For TiV3Mo8 (P-4m2), the share of V replaced by Hf is sought at which the density equals 10.126 g/cm³ within a tolerance of 0.100 g/cm³. The calculations use PBEsol in GPAW. At settings other than 0, 33.3, 66.7 and 100 %, no runs could be done.

The calculation at 0 % serves as a starting point and gives 8.430 g/cm³.

The first run was made at one end of the available range of settings, and its value was too low. Only settings on one side therefore remain, and the next run, at 66.7 %, gives 10.060 g/cm³. Since this value satisfies the tolerance, the search terminates after two runs.